## Locating a desired volume per atom among crystals that contain hafnium

Using MACE-MPA-0+D3(BJ) in MACE, the volume per atom was computed candidate by candidate to find, among 16 crystals that contain hafnium, one at 19.9 Å³ within 0.5 Å³.

The table below gives the known mean atomic mass of each candidate.

```
candidate    structure  mean atomic mass (u)
ZrHfS6              Pm                    58
ZrHfSe4          I-4m2                    98
Hf2GeSnO8           Pm                    56
Sr2ZrHfO6         Amm2                    54
HfS3            P2_1/m                    69
ZrHfW2N4O4          Cm                    63
NaLaZrHfO6         I-4                    53
Zr3Hf4TiS16      P-3m1                    65
Zr3HfO8           C222                    48
NaScHf2O6        I-42m                    52
Zr2HfSnO8         C222                    51
LiHf2BiO6         C2/m                    67
HfCdCl6             R3                    63
ZrHf4S10          C2/m                    75
BaCaHf2O6       P4/mmm                    63
NaLaHf2O6       P4/mmm                    61
```

The selection relied on a trend observed earlier for crystals that contain hafnium: where the mean atomic mass was higher, the volume per atom was mostly larger as well. The first candidate was ZrHf4S10, with a calculated volume per atom of 21.7 Å³. This result was too high, so a crystal with a lower mean atomic mass was taken next: HfS3, with 69 u, gave 19.7 Å³. This value fell within the tolerance, so the crystal was accepted and the search was concluded.